Target: a Debye temperature of 240 K, within 20 K, among 12 crystals of two elements. Method: PET-OMat-S in UPET 0.3.1, one candidate per run. Earlier calculations give the mean nearest-neighbour distance for every candidate, as the following table shows.

```
candidate           mean nearest-neighbour distance (Å)
VMo3 (Fm-3m)                                       2.70
Fe5Ni3 (C2)                                        2.45
Mn3Fe13 (P4/mmm)                                   2.44
InBi (zinc blende)                                 2.97
RhRu11 (Amm2)                                      2.65
Fe7Si4 (P-6m2)                                     2.32
CuO (rock salt)                                    2.12
Zr5Sn3 (P6_3/mcm)                                  2.92
Zr3Hf (Cu3Au type)                                 3.19
V3S2 (R32)                                         2.31
Fe3B (Cmcm)                                        2.10
ReO3 (ReO3 type)                                   1.90
```

Earlier results for crystals of two elements show that those with a larger mean nearest-neighbour distance mostly have a lower Debye temperature. This guides the choice of the next candidate.

Starting with Mn3Fe13, the calculated Debye temperature is 469 K. The value is too high. We move to a larger mean nearest-neighbour distance and take Zr5Sn3 (2.92 Å), which gives 299 K. Joining the last two results by a straight line gives a mean nearest-neighbour distance of roughly 3.09 Å for the target. The nearest candidate left is Zr3Hf (3.19 Å), and it gives 233 K. That is within the tolerance, so this is the crystal the search was meant to find.